Among 10 crystals that contain bromine, one with an effective hole mass of 1.897 mₑ, within 0.070 mₑ, was sought. Each candidate was calculated in turn with PBEsol in GPAW 26.7.0. The band gap of each candidate was known from earlier calculations and is listed below.

```
candidate,band gap (eV)
NaAgBr2 (P3m1),1.6
Cs2SnPbI4Br2 (Pmmm),0.5
Na8Tl2Br2Cl7F (Pm),3.1
KBr (CsCl type),4.0
Rb2CdPbBr6 (P4/mmm),0.5
NaBBr4 (Cmcm),4.2
TlPbBr3 (R-3c),2.2
Ag3IBr2 (I4/mmm),0.4
Rb3Ge3I6Br2Cl (Cm),0.5
Ca2AsBr (R-3m),1.3
```

Among crystals that contain bromine, a larger band gap mostly went with a larger effective hole mass in earlier results, and the search made use of this. The first calculation, for Rb2CdPbBr6, gave an effective hole mass of 0.184 mₑ. To raise the value, a larger band gap was needed. KBr, with a band gap of 4.0 eV, came next and gave 1.021 mₑ. The result was below the target, and the next candidate was chosen with a larger band gap. This was NaBBr4 (4.2 eV), which gave 2.180 mₑ. The search closed without a result. From the values obtained and the rule that guided the choice of candidates, the band gap sought lay between 4.0 eV and 4.2 eV. Of the candidates still untried, none fell between these limits. Among the crystals computed, NaBBr4 was closest, at 2.180 mₑ.